My aim was to find the strain along [001] under uniaxial stress for which the volume per atom of PbTiO3 (P4mm) comes to 14.42 Å³ with an accuracy of 0.02 Å³. I did this with PBE in Quantum ESPRESSO. The settings available to me were 0, +1.2, +2.4 and +3.6 %, and no others.

I began with a run at 0 %, which gave 14.08 Å³.

Because stretching a crystal usually gives it more volume, and my value was too low, I tried +2.4 % next and obtained 14.30 Å³.

A straight line through the last two runs reaches the target at about +3.7 %. The nearest setting I could use was +3.6 %, and it gave 14.41 Å³.

That is close enough to the target of 14.42 Å³, and the search ended after three runs.